**Searching crystals of space group Imma for a wanted band gap**

Calculations with LDA in VASP 6.6.1, one candidate at a time, should find which of 9 crystals of space group Imma has a band gap of 5.0 eV within 0.2 eV.

Earlier calculations give the volume per atom of each candidate, as the following table lists.

| candidate | volume per atom (Å³) |
|---|---|
| MgSi2O4 | 10.307 |
| ScAlMgO4 | 10.419 |
| MgCuAg | 15.689 |
| MgGe2O4 | 11.222 |
| BaPbO3 | 15.430 |
| MgZnCu | 14.165 |
| NaAlH2CO5 | 9.259 |
| MgSn2O4 | 13.409 |
| AgPtPb | 19.194 |

Earlier results for crystals of space group Imma show that those with a larger volume per atom mostly have a smaller band gap, and this guides the choice of the next candidate.

Starting with MgZnCu, we find a band gap of 0.0 eV. The result lies below the target. We therefore turn to NaAlH2CO5, whose volume per atom of 9.259 Å³ is smaller, and obtain 5.1 eV. So the search ends here, with the crystal it looks for.